Finding the strain along [0001] under uniaxial stress that gives K2PdC2 (P-3m1) a desired mean nearest-neighbour distance

Calculations with rSCAN in GPAW 26.7.0 are used to determine the strain along [0001] under uniaxial stress at which K2PdC2 (P-3m1) reaches a mean nearest-neighbour distance of 2.1036 Å, allowing a deviation of 0.0010 Å. Calculations are available only at -1.2, 0, +1.2 and +2.4 %, so the answer can be given only in terms of these settings.

At −1.2 %, the initial run produces 2.0891 Å. It is established that stretching a crystal usually moves its atoms apart. As the value found up to this point is too low, the search continued at +1.2 %, where the calculation gave 2.1013 Å. The change went the right way without going far enough, so a run further along, at +2.4 %, follows. It gives 2.1072 Å. Since the target of 2.1036 Å falls between the results at +1.2 % and +2.4 %, two adjacent settings, and neither is within the tolerance, the search concludes without a match. The nearer of the two is +1.2 %, which gave 2.1013 Å, and a linear interpolation suggests that the target would be reached near +1.7 %.